For LiZnP (half-Heusler), the task is to find the share of P replaced by As at which the Poisson's ratio equals 0.2076 to within 0.0009. The runs below are PBEsol calculations done in VASP. Keep in mind that the settings are fixed in advance. Only 0, 25, 50, 75 and 100 % can be used.

We start at 0 %. This gives 0.1900.

The first run used a setting at one end of the range, and its value came out too low. Only settings on one side remain, so the next run uses 50 %. It gives 0.1982.

We are closer now, but not yet there. Going further in the same direction, to 100 %, yields 0.2073.

Since this is close enough to 0.2076, the search is complete.